### The band gap of crystals of space group R3m that contain sulfur compared with a target value

The task is to find, among 9 crystals of space group R3m that contain sulfur, one with a band gap of 0.569 eV, to within 0.070 eV. Each candidate is calculated separately with PBEsol in Quantum ESPRESSO 7.5. The following table collects the formation energy of the candidates from earlier calculations.

| candidate | formation energy (eV/atom) |
|---|---|
| ZnIn4P4S | −0.296 |
| Zn3BeSeS3 | −0.801 |
| Hg5TeSe2S2 | −0.149 |
| MgZn4S5 | −0.933 |
| Cd2Hg5S7 | −0.306 |
| MgCd3HgS5 | −0.694 |
| Mg5Te4S | −0.902 |
| Be2SeSO2 | −0.670 |
| YCuSO | −1.946 |

Within crystals of space group R3m that contain sulfur, the band gap has mostly been smaller where the formation energy is higher, according to earlier results. This rule, limited to crystals of space group R3m that contain sulfur, steers the choice of candidates. We begin with Be2SeSO2. Its band gap comes out as 0.000 eV. Because this is too low, we try MgZn4S5, which has a lower formation energy (−0.933 eV/atom), and obtain 2.171 eV. Joining the last two results by a straight line, the target falls at a formation energy of roughly −0.739 eV/atom. Among those left, MgCd3HgS5 with −0.694 eV/atom is nearest, and its result is 0.617 eV. This is close enough to 0.569 eV, so this crystal is the answer to the search.